## Setting the mean nearest-neighbour distance of YGaN2 (P3m1) by variation of biaxial strain in the (0001) plane

Calculations (PBEsol, Quantum ESPRESSO) are used to find at which biaxial strain in the (0001) plane the mean nearest-neighbour distance of YGaN2 (P3m1) equals 2.009 Å, to within 0.001 Å. Only the settings -3, -2, -1 and 0 % are available for calculation.

Run 1, at 0 %: 2.020 Å. Because stretching a crystal usually moves its atoms apart, and the value obtained so far is too high, the search was moved to -1 %. This run gave 2.016 Å. The last two runs, joined by a straight line, put the target near -2.8 %. At -3 %, the nearest available setting, 2.009 Å is obtained. The value is within the tolerance, and the search was stopped here, after three runs.

The runs described above are tabulated below in order of execution.

\begin{tabular}{lr}
\hline
strain (\%) & mean nearest-neighbour distance (Å) \\
\hline
0 & 2.020 \\
-1 & 2.016 \\
-3 & 2.009 \\
\hline
\end{tabular}